### Dependence of the volume per atom of Zr2TaNbN4 (P-6m2) on biaxial strain in the (11-20) plane

For Zr2TaNbN4 (P-6m2), we seek the biaxial strain in the (11-20) plane at which the volume per atom comes to 11.48 Å³ within 0.02 Å³, using PBE calculations in VASP. Calculations are available only at -0.75, 0, +0.75 and +1.5 %, so the answer must be chosen from these settings.

In the first run, at -0.75 %, the value obtained is 11.25 Å³. Because stretching a crystal usually gives it more volume, a value that is too low calls for a move to +0.75 %. That setting gives 11.48 Å³. The result is within the tolerance, which ends the search after two runs.